The aim is to find the pressure at which the density of MnNi (CsCl type) equals 8.13 g/cm³ to within 0.03 g/cm³. Calculations were performed with PBEsol in GPAW. Calculations are available only at 0, 4, 8 and 16 GPa.

The first run, at 8 GPa, gives 8.27 g/cm³. The result is too high. The side of the next step is fixed by the fact that pressure raises the density, and the run at 0 GPa gave 7.95 g/cm³.

A linear estimate based on the last two runs gives about 4.5 GPa. Of the available settings, 4 GPa is closest. It yields 8.12 g/cm³. This value lies within the tolerance of the target, and the search stops here.